**Searching among crystals of three elements for a given band gap**

Which of 14 crystals of three elements has a band gap of 2.82 eV, to within 0.10 eV? We calculate the band gap with G0W0@LDA in ABINIT, one candidate at a time. We did not relax the structures with the same method: that step had already been done with PBEsol. Each candidate's mean atomic mass is already available. The table below collects these values.

```
candidate                  mean atomic mass (u)
CsAuO (Cmcm)                              115.3
AgNbO3 (cubic perovskite)                  49.8
CaTiO3 (R3m)                               27.2
GePbC2 (P-4m2)                             76.0
Al2GaSb3 (P3m1)                            81.5
KNbO3 (P4mm)                               36.0
RbLiSe (P4/nmm)                            57.1
MgCd2S3 (P3m1)                             57.6
Al2InAs3 (P3m1)                            65.6
PbTiO3 (Amm2)                              60.6
Sr2SeS (P4/mmm)                            71.6
HfNiGe (half-Heusler)                     103.3
K3TeF (Pm-3m)                              52.8
BaLiAs (P-6m2)                             73.1
```

To choose the next candidate, we use a trend seen in earlier results for crystals of three elements: where the mean atomic mass is higher, the band gap is mostly smaller.

Starting with Al2InAs3, we obtain 1.17 eV. The value lies below the target. Moving to a lower mean atomic mass, we calculate KNbO3, whose mean atomic mass is 36.0 u, and get 2.89 eV. This is the crystal we were looking for, and the search ends here after two runs.